I go through 8 crystals with the rock-salt structure one by one, calculating the maximum zone-centre phonon frequency without LO shift with WC in GPAW, until one is within 6.0 cm⁻¹ of 559.2 cm⁻¹. Table of bulk modulus for the candidates, taken from earlier calculations:

| candidate | bulk modulus (GPa) |
|---|---|
| InN | 180 |
| LaTe | 63 |
| LaS | 91 |
| TaC | 343 |
| ScN | 214 |
| ZnO | 190 |
| CdO | 148 |
| PbS | 61 |

Among crystals with the rock-salt structure, a higher bulk modulus has mostly gone with a higher maximum zone-centre phonon frequency without LO shift in earlier results, so I let the bulk modulus guide my choice. I start with CdO: 256.7 cm⁻¹. Below target, so I go to TaC, with a higher bulk modulus of 343 GPa, and get 555.4 cm⁻¹. It matches 559.2 cm⁻¹ within the tolerance, so this is the crystal I wanted.